Question: which of 13 crystals that contain zirconium has a longitudinal speed of sound of 5.22 km/s, within 0.08 km/s? The longitudinal speed of sound is calculated with rigid-ion Morse in LAMMPS, one candidate at a time. The candidates and their mean nearest-neighbour distance, taken from earlier calculations:

```
candidate    structure  mean nearest-neighbour distance (Å)
Zr2SiSnO8         Cmm2                                1.948
Ba4Zr3SnO12     P4/mmm                                2.256
Sr6ZrO8          Fm-3m                                2.344
ZrO2          fluorite                                2.205
Sr2ZrSnO6        Fm-3m                                2.213
ZrGeO4          P4/nbm                                1.842
ZrZnO3             R3c                                2.024
SrSc2ZrO6       Pmc2_1                                2.126
Mg4ZrTiO8         C2/m                                1.994
Ba2ZrTiO6        Fm-3m                                2.180
ZrSiGeSnO8        Pmmm                                1.911
Sr2ZrTiO6        Fm-3m                                2.147
BaZrTi2O7         Imma                                2.014
```

The selection uses a trend seen in earlier results for crystals that contain zirconium: a larger mean nearest-neighbour distance mostly comes with a lower longitudinal speed of sound. Run 1: ZrZnO3, longitudinal speed of sound 7.28 km/s. This is too high, so a crystal with a larger mean nearest-neighbour distance is next: Ba4Zr3SnO12, with a mean nearest-neighbour distance of 2.256 Å. It gives 6.93 km/s. Too high. Moving to a larger mean nearest-neighbour distance, Sr6ZrO8 (2.344 Å) is calculated next and gives 5.18 km/s. This crystal satisfies the tolerance for the target value 5.22 km/s, which ends the search after three runs.